Screening crystals of three elements for a target effective electron mass

Target: an effective electron mass of 0.255 mₑ, within 0.020 mₑ, among 12 crystals of three elements. Each candidate is calculated in turn with PBE+D3 in CP2K. Structural relaxation preceded these calculations and was done with PBEsol.

The table lists the band gap of the candidates, taken from earlier calculations.

| candidate | structure | band gap (eV) |
|---|---|---|
| ZnCd2Te3 | Cm | 0.91 |
| SnSiO4 | Pnc2 | 2.29 |
| Si2P2O | Cmc2_1 | 1.38 |
| AlIn4N5 | C2/m | 0.49 |
| SiCO4 | C222_1 | 6.50 |
| Si2As2O | Cmc2_1 | 1.09 |
| LaAlO3 | Imma | 3.72 |
| In2Ge2O7 | C2/m | 1.99 |
| AlGaS3 | Cm | 1.30 |
| Cd5SeS4 | R3m | 0.76 |
| SiSn3O8 | P2 | 1.52 |
| SrClF | P4/nmm | 5.97 |

For crystals of three elements, earlier results show band gaps and effective electron masses rising together in most cases, and the choice of candidates follows this.

1. First, ZnCd2Te3 is calculated: 0.074 mₑ.
2. The result is too low. Next is SnSiO4, whose band gap is larger (2.29 eV), giving 0.263 mₑ.

The search ends with SnSiO4, whose value of 0.263 mₑ meets the target, after two runs.